Find one of 12 films that contain nitrogen whose minimum direct gap is 1.37 eV, within 0.10 eV. You compute the candidates one after another using r2SCAN in VASP.

For each candidate we already know the mean nearest-neighbour distance from previous calculations, as the table shows.

```
candidate             crystal structure    film  mean nearest-neighbour distance (Å)
BN(110)                     zinc blende  11.5 Å                                 1.53
CdSiSbN(11-20)                     P3m1   9.8 Å                                 2.03
KSeCN(010)                         Pbcm   6.7 Å                                 1.73
AlBN2(11-20)                        R3m   7.1 Å                                 1.59
SiN2(001)                          Pa-3   6.7 Å                                 1.60
InN(110)                    zinc blende   8.8 Å                                 2.12
La2BiN(100)                      P4/nmm   9.5 Å                                 2.53
AlN(10-10)                     wurtzite   8.1 Å                                 1.82
Al2GaInN4(010)                       Cm   6.5 Å                                 1.87
YScN2(100)                       P4/nmm   6.7 Å                                 2.16
Al2Ga3SbAs3N3(10-10)               P31m   5.1 Å                                 2.08
BaCSNCl(010)                     P2_1/m   7.0 Å                                 1.97
```

Past results for films that contain nitrogen guide the search. In these crystals a larger mean nearest-neighbour distance mostly means a smaller minimum direct gap.

1. You start with AlN(10-10), which gives 3.15 eV.
2. The value is too high. Next is YScN2(100), whose mean nearest-neighbour distance of 2.16 Å is larger, and the result is 1.35 eV.

That matches the target of 1.37 eV, and the search ends after two runs.